# Tuning the density of LuAlO3 (R3m) through the biaxial strain in the (0001) plane

The density of LuAlO3 (R3m) should come to 7.253 g/cm³, within 0.010 g/cm³. Runs with PBE in GPAW search for the biaxial strain in the (0001) plane that gives it. Settings are limited to -3, -2, -1 and 0 %.

The first run, at 0 %, gives 7.101 g/cm³. The value so far is too low. Since stretching a crystal usually lowers its density, the next run uses −2 %, which gives 7.246 g/cm³. This meets the target of 7.253 g/cm³ within tolerance, and no further runs are needed.